The goal is the pressure at which GaP (zinc blende) has a minimum direct gap of 1.85 eV, to within 0.01 eV. Runs use PW91 in PySCF 2.15.1. All calculations start from structures relaxed with PBEsol. Runs are restricted to 0, 0.5, 1 and 2 GPa, and no other settings can be requested.

A first run at 2 GPa yields 1.99 eV. 0.5 GPa is tried next and gives 1.85 eV. It was the only direction left, because the first run used an extreme setting and its value was too high. This matches the target of 1.85 eV within tolerance. The search stops after two runs.